This search covers 11 crystals of space group P3m1 that contain sulfur. The goal is an effective hole mass of 0.481 mₑ within 0.010 mₑ, and candidates are calculated one after another using PBEsol in GPAW.

Previous calculations provide the minimum direct gap for every candidate:

```
candidate     minimum direct gap (eV)
Zn2Pb2Te2SeS                     1.25
Zn3TeSeS                         0.38
MgPbSeS                          1.69
CaZnHgS3                         0.78
ZnS                              2.10
Al2CS                            2.21
BeHgS2                           0.78
CaHfS3                           1.44
MgZn5Te3S3                       0.43
MgCd2S3                          1.49
Mg6Te2SeS3                       1.38
```

We rely on a trend seen earlier for crystals of space group P3m1 that contain sulfur: where the minimum direct gap is larger, the effective hole mass is mostly larger as well. This helps decide which candidate comes next.

We start with Zn3TeSeS. It gives 0.216 mₑ.

The result falls short, so we pick MgPbSeS, with a larger minimum direct gap of 1.69 eV. Its result is 0.588 mₑ.

The last two results, joined by a straight line, indicate a minimum direct gap of about 1.31 eV. The next candidate is therefore Zn2Pb2Te2SeS, whose minimum direct gap of 1.25 eV is closest, and the calculation gives 0.487 mₑ.

This crystal meets the target of 0.481 mₑ within the tolerance, so it is the one we were looking for, found after three runs.